This search determines the pressure that brings the volume per atom of Al2Ru (I4/mmm) to 12.608 Å³ (tolerance 0.060 Å³). Each run is a TPSS calculation in VASP. Runs are available only at 0, 5, 10, 15 and 20 GPa.

A first calculation at 0 GPa yields 13.829 Å³. The current value is too high, and pressure lowers the volume per atom. This points to 5 GPa as the next setting. It gives 13.465 Å³.

A straight line through the last two runs reaches the target at about 16.8 GPa. The nearest available setting, 15 GPa, gives 12.864 Å³. A linear estimate from the last two runs puts the target near 19.3 GPa. The closest setting available is 20 GPa, and it yields 12.609 Å³. This meets the target of 12.608 Å³ within the allowed deviation. No further runs are needed.